At which share of Na replaced by K does NaH (rock salt) attain a Poisson's ratio of 0.2017, to within 0.0005? This was determined from PBEsol calculations performed with GPAW 26.7.0. Calculations are available only at the following settings: 0, 25, 50, 75 and 100 %.

An initial calculation at 50 % yields 0.1964. This lies below the target. A second run at 0 %, needed to determine the direction of change, yields 0.1719.

The last step went in the wrong direction, so the next run was made on the other side, at 75 %. It gives 0.2006. Continuing in the same direction, the calculation at 100 % gives 0.2018. The tolerance is thus satisfied, and the search terminates after four runs.

The complete set of runs is given in the following table, ordered as they were performed.

| share replaced (%) | Poisson's ratio |
|---|---|
| 50 | 0.1964 |
| 0 | 0.1719 |
| 75 | 0.2006 |
| 100 | 0.2018 |